Search among cadmium-doped crystals that contain nitrogen for a crystal with a given change in volume per atom

Aim: a crystal among 13 cadmium-doped crystals that contain nitrogen with a change in volume per atom of 2.614 %, within 0.200 %. Method: SevenNet-l3i5 in SevenNet, one candidate at a time.

For each candidate the distance to the site's neighbours is available from earlier calculations and is listed here.

| candidate | crystal structure | defect | mean distance to neighbours (Å) |
|---|---|---|---|
| Al3InN4 | P-43m | Cd-doped, cell of 32 atoms | 2.2039 |
| Y3In2N5 | R-3m | Cd-doped, cell of 30 atoms | 2.4666 |
| YSc4N5 | I4/mmm | Cd-doped, cell of 50 atoms | 2.3875 |
| GaNO4 | I-4 | Cd-doped, cell of 24 atoms | 2.2018 |
| Sc2InN3 | P-3m1 | Cd-doped, cell of 36 atoms | 2.4046 |
| Si3N4 | P6_3/m | Cd-doped, cell of 42 atoms | 2.1032 |
| Al2GaN3 | P3m1 | Cd-doped, cell of 48 atoms | 2.1714 |
| AlIn3N4 | P-43m | Cd-doped, cell of 32 atoms | 2.2666 |
| GaAlN2 | P3m1 | Cd-doped, cell of 32 atoms | 2.1751 |
| NaLiN2O6 | R-3 | Cd-doped, cell of 40 atoms | 2.3095 |
| TaBiSN2 | P-6m2 | Cd-doped, cell of 30 atoms | 2.3777 |
| Mg3H3N | Pm-3m | Cd-doped, cell of 28 atoms | 2.2062 |
| Y2GaInN4 | P-42m | Cd-doped, cell of 32 atoms | 2.3460 |

Among cadmium-doped crystals that contain nitrogen, a larger distance to the site's neighbours has mostly gone with a smaller change in volume per atom in earlier results. I let this guide my choice.

For the first candidate, Cd-doped AlIn3N4, the result is 3.027 %. Since the result exceeds the target, I choose Cd-doped Y2GaInN4, with a larger distance to the site's neighbours of 2.3460 Å. It yields 0.299 %. I estimate with a straight line through the last two results that the target lies at a distance to the site's neighbours of about 2.2786 Å. The nearest remaining candidate, Cd-doped NaLiN2O6 (2.3095 Å), gives 1.952 %. Outcome: no crystal found. The window for the distance to the site's neighbours set by the results and the search rule runs from 2.2666 Å to 2.3095 Å, and I have no untried candidate inside it. Closest result: Cd-doped AlIn3N4, 3.027 %.